I looked for a crystal with a maximum gap near the Fermi level of 1.7 eV, within 0.1 eV, among 13 point defects in crystals that contain magnesium, working through them one at a time with HSE06 in the unnamed plane-wave code. For each candidate, the distance to the site's neighbours is known from earlier calculations. Here they are:

| candidate | crystal structure | defect | mean distance to neighbours (Å) |
|---|---|---|---|
| Mg3Pb4Se4S3 | R3m | Sb-doped, cell of 42 atoms | 2.98 |
| Mg3BN3 | P6_3/mmc | Ga-doped, cell of 56 atoms | 1.73 |
| MgTa2O6 | P4_2/mnm | P-doped, cell of 36 atoms | 2.39 |
| Mg6Se5S | C2/m | P-doped, cell of 48 atoms | 2.64 |
| MgGeP2 | I-42d | 10% Ag | 2.50 |
| MgMoO4 | C2/m | P-doped, cell of 48 atoms | 2.24 |
| MgBi2O6 | P4_2/mnm | 6.25% As | 1.87 |
| Mg2AlAgS4 | I-42m | Cu-doped, cell of 40 atoms | 2.33 |
| MgSiO3 | Pnma | S-doped, cell of 40 atoms | 2.19 |
| Mg2C | antifluorite | 2.5% Se | 2.35 |
| MgHg3Te4 | I-42m | Cd-doped, cell of 32 atoms | 2.84 |
| MgCN2 | P6_3/mmc | 12.5% B | 1.32 |
| Mg2GaCuSe4 | I-42m | S-doped, cell of 40 atoms | 2.40 |

In earlier results for point defects in crystals that contain magnesium, the ones with a larger distance to the site's neighbours mostly have a smaller maximum gap near the Fermi level, so I picked candidates with that in mind.

The first candidate was MgCN2 with 12.5% B, with a maximum gap near the Fermi level of 4.4 eV. That is too high, so next I took a crystal with a larger distance to the site's neighbours: P-doped MgMoO4, whose distance to the site's neighbours is 2.24 Å. It gave 1.7 eV. This is therefore the crystal the search was meant to find, reached after two runs.